The question addressed here is the pressure needed for the elastic constant C11 of SiC (zinc blende) to reach 408.2 GPa within 4.0 GPa. It is answered by PBEsol calculations run in Quantum ESPRESSO 7.5. Calculations are available only at 0, 5, 10 and 20 GPa.

The search starts at 0 GPa, where the result is 389.6 GPa.
A value that is too low at the extreme setting of the range leaves only one direction open. The search continued with 10 GPa and obtained 427.7 GPa.
From a linear estimate through the last two points, the target lies at about 4.9 GPa. The next run therefore uses 5 GPa and gives 409.1 GPa.
This meets the target 408.2 GPa within the tolerance, and no further run is needed.

The table that follows gives each run from the preceding description in chronological order.

```
pressure (GPa),C11 (GPa)
0,389.6
10,427.7
5,409.1
```